The question is at which biaxial strain in the (100) plane the band gap of Sr3ZrHfTiO9 (Amm2) reaches 3.120 eV, within 0.007 eV. I answered it with r2SCAN calculations in VASP. Runs are possible only at -1.5, -0.75, 0, +0.75 and +1.5 %.

The first run, at 0 %, gives 3.037 eV. Too low. One point does not tell which way to move, so the next run is at -0.75 % and gives 3.075 eV. Drawing a straight line through the last two results puts the target near -1.64 %. I ran the nearest setting, -1.5 %, and got 3.116 eV. That is close enough to 3.120 eV, so no further runs are needed.